Which biaxial strain in the (001) plane puts the band gap of CaMgSi2O6 (C2/c) at 7.254 eV, within 0.010 eV? Calculations with mBJ in VASP 6.6.1 settle it. The crystal structures used here were relaxed with r2SCAN first. Runs are only available at -2, -1, 0, +1 and +2 %.

I started at -1 % and got 7.382 eV. That is too high, and one run doesn't tell which way to go, so I tried +1 %: 7.260 eV. That meets the target: +1 % gives 7.260 eV, against 7.254 eV, after two runs.